Which of the crystals of the CdI2 type has the wanted lattice parameter a

The task is to find which of 10 crystals of the CdI2 type has a lattice parameter a of 3.430 Å, within 0.060 Å. We calculate the lattice parameter a for one candidate at a time with PET-MAD-S 1.6 in UPET 0.3.1. We already know the mean atomic mass of all candidates. Here it is:

| candidate | mean atomic mass (u) |
|---|---|
| Mg2Pb | 85.3 |
| Cu2Rh | 76.7 |
| Al2Ge | 42.2 |
| Rh2Ir | 132.7 |
| PdTe2 | 120.5 |
| W2Mo | 154.5 |
| Al2Pb | 87.1 |
| In2F | 82.9 |
| Cu2Ru | 76.1 |
| RhTe2 | 119.4 |

Earlier results for crystals of the CdI2 type show that those with a higher mean atomic mass mostly have a larger lattice parameter a. We use this to guide the choice.

The search begins with RhTe2. Its lattice parameter a is 3.935 Å. Since the result is too high, the next candidate should have a lower mean atomic mass. We take Mg2Pb (85.3 u) and get 3.398 Å. This is the one we were looking for, found after two runs.